The task is to find, among 9 crystals of space group Pm-3m, a crystal with a Young's modulus of 189.42 GPa, to within 6.00 GPa, calculating one candidate at a time with MACE-MPA-0 in MACE 0.3.16. Here is the volume per atom for each candidate, taken from earlier calculations:

```json
[
  {"candidate": "Na4ClF3", "volume per atom (Å³)": 16.547},
  {"candidate": "VMn2Al", "volume per atom (Å³)": 12.323},
  {"candidate": "Zn3PbTe4", "volume per atom (Å³)": 27.439},
  {"candidate": "Nb15Sn", "volume per atom (Å³)": 18.361},
  {"candidate": "Sc3TlN", "volume per atom (Å³)": 18.067},
  {"candidate": "La3AlN", "volume per atom (Å³)": 25.898},
  {"candidate": "Sc4C3N", "volume per atom (Å³)": 12.594},
  {"candidate": "Co3RuSi8", "volume per atom (Å³)": 13.450},
  {"candidate": "Sr3NiO4", "volume per atom (Å³)": 15.873}
]
```

We lean on earlier results for crystals of space group Pm-3m here, which show that those with a larger volume per atom mostly have a lower Young's modulus.

The first calculation is for La3AlN, and the result is 88.14 GPa. The value is too low. The next choice is therefore Sc3TlN, which has a smaller volume per atom of 18.067 Å³, and its result is 186.41 GPa. With that result, close to 189.42 GPa, this crystal is the one the search was looking for.